## Volume per atom of CaCN2 (R-3m) as a function of biaxial strain in the (0001) plane

Calculations with PBEsol in VASP 6.6.1 were used to find the biaxial strain in the (0001) plane giving CaCN2 (R-3m) a volume per atom of 14.460 Å³, within 0.020 Å³. Runs were possible only at the following settings: -0.75, 0, +0.75 and +1.5 %.

At 0 %, the first run gave 14.310 Å³. With the value so far too low, the search moved to the side indicated by the physics, because stretching a crystal usually gives it more volume. The run at +0.75 % gave 14.467 Å³. The result fell within the tolerance, and no further runs were needed. The runs, interpolated, placed an exact 14.460 Å³ near +0.717 %.